From 15 crystals that contain indium, a crystal is to be identified whose maximum zone-centre phonon frequency without LO shift is 314.32 cm⁻¹, within 20.00 cm⁻¹. The maximum zone-centre phonon frequency without LO shift is obtained one candidate at a time from PBE calculations in VASP.

The table below lists the volume per atom of each candidate, as obtained in earlier calculations.

```
candidate    structure  volume per atom (Å³)
InAuSb2           P3m1                32.798
In2AsN          Pmn2_1                21.809
AlIn3O6             R3                11.969
In3Pt2           P-3m1                20.786
Sc2InBN4          P3m1                13.070
K2InTl           F-43m                34.576
RbInTe2         I4/mcm                38.666
ZnInNiSb          P3m1                19.803
AlIn3As4         P-43m                27.936
Ga2InSbP2         P3m1                25.663
ScInN2           P-4m2                15.342
ScIn3       Cu3Au type                23.397
AlInCu2Se4       P-3m1                25.000
Ti2InNi2P          R3m                15.721
YInN2           P4/mmm                14.037
```

Among crystals that contain indium, the maximum zone-centre phonon frequency without LO shift has in earlier results mostly fallen as the volume per atom rises, and the search is guided accordingly.

The search begins with In2AsN. Its maximum zone-centre phonon frequency without LO shift is calculated to be 452.48 cm⁻¹. Since the value is too high, a candidate with a larger volume per atom is chosen, namely Ga2InSbP2 (25.663 Å³). The calculation gives 338.31 cm⁻¹. The last two results, joined by a straight line, point to a volume per atom of about 26.473 Å³. The nearest candidate left is AlIn3As4 (27.936 Å³), which gives 308.57 cm⁻¹. As this agrees with the target value of 314.32 cm⁻¹ within the tolerance, this crystal is the one sought.